At which share of Pb replaced by Mg does the lattice parameter a of PbS (rock salt) reach 5.949 Å, within 0.004 Å? Calculations with r2SCAN in the unnamed code are used to find it. No settings other than 0, 3.7, 6.25 and 12.5 % can be run.

At 12.5 %, the result is 5.895 Å.

Too low at the extreme setting, so the next run moves inward. At 3.7 % the result is 5.951 Å. That meets the target of 5.949 Å. Search complete.